Question: which of 8 crystals of space group P4/nmm that contain molybdenum has a Young's modulus of 195.46 GPa, within 6.00 GPa? We calculate the Young's modulus with PET-OMat-S in UPET 0.3.1, one candidate at a time.

Here is the formation energy of each candidate, known from earlier calculations:

```
candidate,formation energy (eV/atom)
FeCoPtMo,-0.1100
Cu3Mo2,0.1821
NbMoN,-0.7122
NbMo,-0.0686
Nb2NiWMo4,0.0809
MoSiGe,-0.2969
TiCuMo,-0.1650
Ta4Co2WMo,-0.0964
```

Among crystals of space group P4/nmm that contain molybdenum, a higher formation energy has mostly gone with a lower Young's modulus in earlier results, so the search uses that.

1. First candidate: NbMoN. Its Young's modulus comes out at 362.68 GPa.
2. The result is above the target, so we move to a higher formation energy. TiCuMo has -0.1650 eV/atom and gives 197.61 GPa.

TiCuMo gives 197.61 GPa, which meets the target of 195.46 GPa. That took two runs.